For Si3Ge (R3m), the pressure is varied until the maximum zone-centre phonon frequency without LO shift comes to 525.0 cm⁻¹ within 0.6 cm⁻¹. Runs use LAMMPS 22 Jul 2025 with Tersoff. Runs are possible only at 0, 0.5, 1 and 1.5 GPa.

A first run at 0 GPa yields 517.6 cm⁻¹.

The value from the first run, made at an end of the range, is too low. The settings left all lie on one side. The next run uses 1 GPa and yields 525.4 cm⁻¹.

This is within the tolerance, so the search ends.

Interpolation between the runs puts an exact 525.0 cm⁻¹ at about 0.949 GPa.